At which biaxial strain in the (0001) plane does YGa3O6 (R3) reach a band gap of 3.842 eV, within 0.010 eV? We settle this with r2SCAN+D3(BJ)-ATM calculations done in the unnamed plane-wave code. The calculations can be done at -3, -2, -1 and 0 % and at no other settings.

Our first calculation was done at 0 %. It gives 3.733 eV. The first run already used the setting at the end of the range, and its value came out too low. Only settings on one side remain, so the next run used −2 %, which gave 3.933 eV. A linear estimate from the two most recent runs gives about −1.1 %. The nearest available setting is −1 %, which yields 3.848 eV. This lies close enough to the target value of 3.842 eV, so no further runs are needed.